At which biaxial strain in the (001) plane does the maximum zone-centre phonon frequency without LO shift of Ga2AsP (P-4m2) come to 354.38 cm⁻¹, within 0.80 cm⁻¹? This is answered with calculations in VASP 6.6.1, using PBEsol. We can run calculations at the following settings only: -3, -2, -1 and 0 %.

At 0 %, the first run gives 343.65 cm⁻¹. The first run was made at a setting at one end of the range, and its value was too low, so only settings on one side remain. The next run therefore uses −2 %, which gives 354.41 cm⁻¹. This value, 354.41 cm⁻¹ at −2 %, lies within the tolerance. The search ends here after two runs.